At which pressure does the volume per atom of HfMoN2 (P-6m2) reach 11.03 Å³? We allow a tolerance of 0.02 Å³ and find the answer with r2SCAN calculations in VASP. The settings available to us are limited to 0, 4, 8 and 12 GPa, so the search has to stay within these values.

The search starts at 12 GPa, where the result is 10.62 Å³. At this point the result is too low. Here a basic fact helps us: pressure lowers the volume per atom. Following it, we choose 8 GPa for the next run and obtain 10.75 Å³. A straight line through the last two runs reaches the target at about -0.6 GPa. The nearest setting available is 0 GPa, and it gives 11.04 Å³. The result at 0 GPa is 11.04 Å³, and this is close enough to 11.03 Å³. In total we needed three runs.

It helps to see all the runs side by side, so they are summarized below in the order in which they were done.

| pressure (GPa) | volume per atom (Å³) |
|---|---|
| 12 | 10.62 |
| 8 | 10.75 |
| 0 | 11.04 |